Among 11 crystals that contain silicon, the workflow searches for one with a volume per atom of 11.56 Å³ within 0.40 Å³. The volume per atom is obtained from RPBE+D3 calculations in VASP 6.6.1, one candidate at a time. The following table gives the mean atomic mass of every candidate, which is known in advance.

| candidate | structure | mean atomic mass (u) |
|---|---|---|
| SiGeO4 | C2 | 27.5 |
| ZnCdSiS4 | Imma | 47.7 |
| SnSiO4 | C2 | 35.1 |
| ZnSiN2 | P-6m2 | 30.4 |
| Si2GeC | R3m | 35.2 |
| Si3GeO8 | Immm | 23.7 |
| SiC | P6_3mc | 20.0 |
| Si2GeSnO8 | P1 | 31.3 |
| LiAlSi | P4/nmm | 20.7 |
| SiO2 | rutile | 20.0 |
| Zn2Cd2SiGeS8 | C2/m | 50.9 |

Earlier results for crystals that contain silicon show that those with a higher mean atomic mass mostly have a larger volume per atom. The next candidate is chosen with this in mind.

The first candidate is Zn2Cd2SiGeS8, with a calculated volume per atom of 20.00 Å³. Since the value is too high, a candidate with a lower mean atomic mass is chosen next. This is ZnSiN2, whose mean atomic mass is 30.4 u, and its result is 11.55 Å³. This value matches 11.56 Å³ within the tolerance, so this crystal is the one that was looked for.